Selecting from films with (110) faces that contain arsenic by electron affinity

We seek a crystal among 14 films with (110) faces that contain arsenic with an electron affinity of 3.5 eV, within 0.1 eV. The electron affinity is computed for one candidate at a time. The calculations use r2SCAN in GPAW. Earlier calculations give the mean nearest-neighbour distance of each candidate. The table lists these values.

| candidate | crystal structure | film | mean nearest-neighbour distance (Å) |
|---|---|---|---|
| BSi2As(110) | I-42d | 3.6 Å | 1.99 |
| TiRhAs(110) | – | 8 Å, As at the surface | 2.47 |
| Ti2Rh2AsP(110) | – | 8 Å, P at the surface | 2.44 |
| BAs(110) | zinc blende | 8.4 Å | 2.04 |
| BeSiAs2(110) | I-42d | 15.1 Å | 2.27 |
| AlAs(110) | zinc blende | 12.0 Å | 2.44 |
| Al7As5N2(110) | – | 14 Å, N at the surface | 2.23 |
| InAs(110) | zinc blende | 4.3 Å | 2.59 |
| GaAs(110) | – | 8 Å, As at the surface | 2.44 |
| LiMgAs(110) | half-Heusler | 8.8 Å | 2.61 |
| Al7Sb2As5(110) | – | 14 Å, Sb at the surface | 2.46 |
| Ga2SbAs(110) | – | 8 Å, Sb at the surface | 2.47 |
| Al7As5P2(110) | – | 14 Å, P at the surface | 2.41 |
| MgSnAs2(110) | I-42d | 10.8 Å | 2.58 |

For films with (110) faces that contain arsenic, mean nearest-neighbour distances and electron affinities mostly move in opposite directions in earlier results. So a larger mean nearest-neighbour distance points to a smaller electron affinity. The choice follows this rule. The first calculation is for Ga2SbAs(110). It yields 3.9 eV. The result lies above the target. So we move to a larger mean nearest-neighbour distance. InAs(110), with 2.59 Å, gives 3.5 eV. This matches the target of 3.5 eV. The crystal sought is found after two runs.